At which share of Al replaced by In does the Debye temperature of AlSiCN (P3m1) reach 910.85 K, within 40.00 K? We answer this with PBEsol calculations in VASP. Runs can be performed at 0, 33.3, 66.7 and 100 %, but not at any intermediate setting.

Starting at 66.7 %, we obtain 696.13 K. The value is below the target. A second run at 33.3 % is needed to find the direction, and gives 824.08 K.

By a linear estimate the target lies near 11 %. The nearest setting we can use is 0 %, which gives 1002.92 K. We close the search with 33.3 % as the best setting, at 824.08 K, though it is outside the tolerance. The target of 910.85 K lies between the results for the neighbours 0 % and 33.3 %, and a straight line between them meets it at about 17 %.